Among 10 crystals that contain lithium, we look for one whose maximum zone-centre phonon frequency without LO shift comes to 277.90 cm⁻¹ within 4.00 cm⁻¹, calculating the maximum zone-centre phonon frequency without LO shift with r2SCAN in GPAW 26.7.0 for one candidate after another. As a starting point, the following table lists the mean nearest-neighbour distance for each candidate, as known from earlier calculations.

```
candidate          mean nearest-neighbour distance (Å)
NaLi2Sb (Heusler)                                2.952
NaLi2P (Heusler)                                 2.703
LiPd2As (Heusler)                                2.644
LiBi (P4/mmm)                                    3.202
NaLi2As (Heusler)                                2.777
NaLi2Pb (Heusler)                                3.028
LiPd2Ge (Heusler)                                2.614
LiAg2Sn (Heusler)                                2.870
LiHg (CsCl type)                                 2.871
LiCd (CsCl type)                                 2.849
```

Earlier results for crystals that contain lithium show that those with a larger mean nearest-neighbour distance mostly have a lower maximum zone-centre phonon frequency without LO shift. This guides the choice among the candidates.

The search starts with LiPd2As, and the result is 350.05 cm⁻¹. This is too high, so a crystal with a larger mean nearest-neighbour distance comes next: NaLi2Sb, whose mean nearest-neighbour distance is 2.952 Å. It gives 300.93 cm⁻¹. The last two results, read as a straight line, place the target at a mean nearest-neighbour distance of about 3.096 Å. This points to NaLi2Pb, the nearest of the remaining candidates at 3.028 Å, which gives 279.39 cm⁻¹. This time the target is met: NaLi2Pb gives 279.39 cm⁻¹, found after three runs.